**WMoSeS3 (single layer): finding the strain along the line at right angles to a shortest lattice vector under uniaxial stress that gives the wanted minimum direct gap**

Our target is a minimum direct gap of 2.202 eV for WMoSeS3 (single layer), within 0.010 eV. We vary the strain along the line at right angles to a shortest lattice vector under uniaxial stress and calculate each setting with GLLB-SC in GPAW 26.7.0. All structures have already been relaxed with r2SCAN, and we use them as they are. We restrict the search to -1.6, -0.8, 0, +0.8 and +1.6 %, since the setup allows runs at these settings only.

The first result is 2.296 eV, at -0.8 %. Since the value is too high and one point gives no direction, we make a second run at 0 %. It yields 2.255 eV. A straight line through the last two runs reaches the target at about +1.03 %. The nearest available setting is +0.8 %, and it gives 2.205 eV. The result matches 2.202 eV within the tolerance, and the search stops after three runs.